**The degree of spin polarisation near the Fermi level of crystals that contain ruthenium and a search for a target value**

This search covers 12 crystals that contain ruthenium. The target degree of spin polarisation near the Fermi level is 97.4 %, with a tolerance of 4.0 %. One candidate at a time is calculated with PBEsol, using VASP 6.6.1. The geometries come from an earlier relaxation with PBE, a separate method.

The mean atomic mass of all candidates is already available. It is listed below.

| candidate | mean atomic mass (u) |
|---|---|
| CoPdPtRu (Pmmm) | 115 |
| ZrCrRu2 (P4/mmm) | 86 |
| MnRu3 (Pmmm) | 90 |
| Sr2HfRuO6 (P4/mmm) | 55 |
| LiTlRu2 (I4/mmm) | 103 |
| Co2Ru3 (P-3m1) | 84 |
| BaSrRuPbO6 (I-4) | 63 |
| Co5NiRu (Cm) | 65 |
| Sc2RuBiO6 (R3) | 50 |
| MnCo2RuGe2 (P-3m1) | 70 |
| Sr2ZrRuO6 (I4/m) | 46 |
| BaSrTiRuO6 (F-43m) | 47 |

Earlier results for crystals that contain ruthenium show a pattern. Those with a higher mean atomic mass mostly have a lower degree of spin polarisation near the Fermi level. This guides our choice among them. The first candidate is Sr2HfRuO6. Its degree of spin polarisation near the Fermi level comes out at 49.1 %. The value lies below the target. So the next candidate should have a lower mean atomic mass. We take Sr2ZrRuO6, whose mean atomic mass is 46 u. The result is 95.2 %. This crystal meets the target within the tolerance. No further candidates are needed.